Goal: find among 11 crystals that contain selenium a crystal whose density is 6.5 g/cm³, within 0.1 g/cm³. Each candidate was calculated separately with LDA in VASP 6.6.1. We used the known mean atomic mass of the candidates, listed here.

| candidate | mean atomic mass (u) |
|---|---|
| HgPbSe2 (P3m1) | 141.43 |
| K2Sn2Se5 (C2/c) | 78.94 |
| WSeO6 (P4mm) | 44.85 |
| ZrTiSe4 (I-4m2) | 75.83 |
| HfSeSN2 (I-4m2) | 63.51 |
| SrTiSeO2 (Pmm2) | 49.29 |
| RbLaSe2 (R-3m) | 95.58 |
| Hg6Te3SeS2 (Cm) | 144.12 |
| GePbSe3 (Cm) | 103.35 |
| K2Se3 (Cmc2_1) | 63.02 |
| NbReSe3S (P3m1) | 91.35 |

The choice followed earlier results for crystals that contain selenium, in which a higher mean atomic mass was mostly accompanied by a higher density.

We started with HgPbSe2, which gave 7.3 g/cm³.

The value was above the target. We moved to a lower mean atomic mass and took RbLaSe2 (95.58 u), which gave 5.0 g/cm³.

The value was below the target. We moved to a higher mean atomic mass and took GePbSe3 (103.35 u), which gave 6.5 g/cm³.

This crystal met 6.5 g/cm³, which ended the search after three runs.